The search is for one of 10 crystals that contain lanthanum with a density of states near the Fermi level of 1.4 states/eV per atom, give or take 0.1 states/eV per atom. Each candidate is calculated in turn with PBEsol in VASP 6.6.1.

From previous calculations, the candidates have these values of mean nearest-neighbour distance:

| candidate | structure | mean nearest-neighbour distance (Å) |
|---|---|---|
| LaMn2Ag3 | P6/mmm | 2.791 |
| La2ScRuO6 | I4/m | 2.105 |
| LaCoSb3 | C2/m | 2.570 |
| LaMg2 | P6_3/mmc | 3.213 |
| LaTiPb | P6_3/mmc | 3.046 |
| LaTaGe2O6 | P4/mmm | 2.212 |
| La8Se | P-62m | 3.309 |
| La2ScTiO6 | Fm-3m | 2.122 |
| LiLaPbP2 | Pmmm | 2.673 |
| LaZrN2 | R-3m | 2.359 |

For crystals that contain lanthanum, earlier results show that mean nearest-neighbour distance and density of states near the Fermi level tend to rise together: a larger mean nearest-neighbour distance mostly means a higher density of states near the Fermi level. We use this to pick the next candidate.

LaZrN2 goes first, and its density of states near the Fermi level comes out at 0.3 states/eV per atom. That is too low, so the next pick has a larger mean nearest-neighbour distance: La8Se, at 3.309 Å. It gives 1.4 states/eV per atom. That matches the target of 1.4 states/eV per atom, so this crystal is the one the search was after.